## Dependence of the density of Bi3SbTe5Se (Cm) on biaxial strain in the (100) plane

At which biaxial strain in the (100) plane does Bi3SbTe5Se (Cm) attain a density of 7.81 g/cm³, to within 0.02 g/cm³? This was determined from PBE+D3(BJ) calculations performed with GPAW. Calculations are available only at the following settings: -3, -2, -1 and 0 %.

At 0 %, the calculation gives 7.59 g/cm³.

It is known that stretching a crystal usually lowers its density. As the value so far was too low, the search moved to -2 %, where the result was 7.80 g/cm³. The tolerance is thus satisfied, and the search terminates after two runs.